My goal was a volume per atom of 14.640 Å³ for AlCuAgPt (Pmmm), within 0.020 Å³, by adjusting the biaxial strain in the (001) plane. I did the calculations in UPET 0.3.1 at the PET-MAD-S 1.6 level. Any run I do has to be at one of -1.6, -0.8, 0, +0.8 and +1.6 %, as no other settings are possible.

My first run, at 0 %, gave 14.433 Å³. The last result was too low, and since stretching a crystal usually gives it more volume, +0.8 % was the sensible next setting. That run gave 14.533 Å³. From a linear estimate based on the last two results, the target should lie near +1.66 %. I ran the closest available setting, +1.6 %, and got 14.630 Å³. This meets the target of 14.640 Å³ within the tolerance, and I ended the search after three runs.